## Screening crystals of space group C2/c by minimum direct gap

Using PBEsol in Quantum ESPRESSO, I calculate the minimum direct gap of 11 crystals of space group C2/c one at a time until one gives 1.47 eV within 0.09 eV. For each candidate, the formation energy is available from earlier calculations:

```
candidate	formation energy (eV/atom)
Li2TiO3	-2.7290
Li2ZrO3	-2.8188
ScGaO3	-2.6074
ScCuW2O8	-2.2753
NaCdBO3	-1.8331
NaLiV2O6	-2.3788
AlCuSi2O6	-2.4831
Au2GeO2	-0.4031
LiVO3	-2.3977
AlCuW2O8	-2.1336
InCuW2O8	-1.8523
```

I chose candidates with this in mind: among crystals of space group C2/c, earlier results show that the minimum direct gap is mostly smaller where the formation energy is higher.

1. I start with AlCuSi2O6, whose minimum direct gap comes out at 2.78 eV.
2. Since the value is above the target, I choose NaCdBO3, whose formation energy is higher at -1.8331 eV/atom. Its result is 2.03 eV.
3. To bring the value down, I pick Au2GeO2, with a higher formation energy (-0.4031 eV/atom), and get 0.92 eV.

I am ending the search without a match. From the results so far and the rule that guided the search, the crystal I want should have a formation energy between -1.8331 eV/atom and -0.4031 eV/atom, but none of the untried candidates falls in that range. The closest result was that of Au2GeO2, at 0.92 eV.